The aim was a volume per atom of 10.60 Å³ for Si3N4 (P6_3/m), with a tolerance of 0.02 Å³, reached by varying the biaxial strain in the (11-20) plane. All runs were done in UPET 0.3.1 at the PET-OMAD-S+D3(BJ) level. Runs were available for 0, +1, +2 and +3 %, and only for these.

The first run, at 0 %, gave 10.35 Å³. The result up to this point was too low, and stretching a crystal usually gives it more volume. The search accordingly moved to +1 %, where the value was 10.48 Å³. A linear estimate from the last two runs put the target at about +1.9 %. The run was made at +2 %, the closest setting available, and gave 10.60 Å³. This was within the tolerance, and the search ended after three runs.